### Matching a target effective hole mass within crystals that contain sodium

The aim is to find, among 14 crystals that contain sodium, a crystal whose effective hole mass is within 0.080 mₑ of 1.730 mₑ. Each candidate is calculated in turn with PBEsol in GPAW. Previously calculated band gaps of the candidates are given in the table below.

| candidate | band gap (eV) |
|---|---|
| Na4CrSO8 (Amm2) | 2.75 |
| NaCaI3 (Pnma) | 3.45 |
| NaScTi2O6 (P4/mmm) | 1.42 |
| NaCrS2 (R-3m) | 0.87 |
| CsNaPb2Br6 (P4/mmm) | 1.41 |
| Na5InS4 (P2_1/m) | 1.97 |
| NaBiS2 (I4_1/amd) | 0.72 |
| NaTlH2O2 (Pm) | 1.86 |
| Na2Cd3Se2S2 (Cmm2) | 1.03 |
| NaCdHBr2 (Pmmm) | 1.45 |
| KNa3Te2O6 (P-3) | 3.53 |
| NaAgCl2 (P4/mmm) | 1.13 |
| Na2Se3 (Cmc2_1) | 0.49 |
| NaLiY2S4 (Cm) | 1.57 |

Since earlier results for crystals that contain sodium show that a larger band gap mostly goes with a larger effective hole mass, the choice follows this trend.

For the first candidate, NaCaI3, the effective hole mass is 1.038 mₑ. The value falls short of the target, so KNa3Te2O6, with a larger band gap of 3.53 eV, comes next and gives 1.681 mₑ. This result is within tolerance of the target, so this is the crystal sought.